Among 12 crystals that contain aluminium, one with a band gap of 1.6 eV, within 0.1 eV, was sought. Each candidate was calculated in turn with BLYP+D3 in SIESTA. The crystal structures had been relaxed with PBEsol before these calculations.

Known values of mean atomic mass for the candidates are listed below.

| candidate | structure | mean atomic mass (u) |
|---|---|---|
| Al5In3As8 | Cm | 67.42 |
| Al3InAs3N | Cm | 54.32 |
| AlGaInP3 | Imm2 | 50.74 |
| AlInO3 | R3c | 37.96 |
| Al3GaSb4 | R3m | 79.71 |
| Ga3AlN4 | P3m1 | 36.52 |
| Ga3AlAs4 | Pm | 66.98 |
| Al5In3Sb8 | Cm | 90.84 |
| InAlN2 | P3m1 | 42.45 |
| Al5In3P8 | Cm | 45.45 |
| Al5In3N8 | Cm | 36.96 |
| AlGa3Sb3As | R3m | 84.54 |

For crystals that contain aluminium, earlier results indicated that the band gap is mostly smaller where the mean atomic mass is higher. This was used to pick candidates. Al3GaSb4 was taken as the first candidate. Its band gap was 0.6 eV. Being too low, this pointed to a crystal with a lower mean atomic mass. The choice was Al3InAs3N, with 54.32 u, and it gave 0.6 eV. Since the value was too low, Ga3AlN4 was calculated next, as its mean atomic mass of 36.52 u was lower. The result was 2.5 eV. From the last two results, a straight line pointed to a mean atomic mass of about 44.95 u. The remaining crystal closest to this was Al5In3P8, with 45.45 u. Its result was 1.7 eV. This crystal met the target of 1.6 eV and was therefore the one sought.